The question addressed here is at which pressure the minimum direct gap of NaLi2Sb (Heusler) comes to 2.0 eV within 0.1 eV. Calculations with PBEsol in CP2K 2026.2 provide the answer. Calculations are available only at the settings 0, 2.5, 5 and 7.5 GPa.

Starting at 7.5 GPa, the calculation returns 2.6 eV. The value from the first run, made at the end of the available range, is too high. The search accordingly moves to the settings that remain on one side, beginning with 2.5 GPa, which gives 2.0 eV. The result therefore matches the target of 2.0 eV within the tolerance, and no further runs are needed.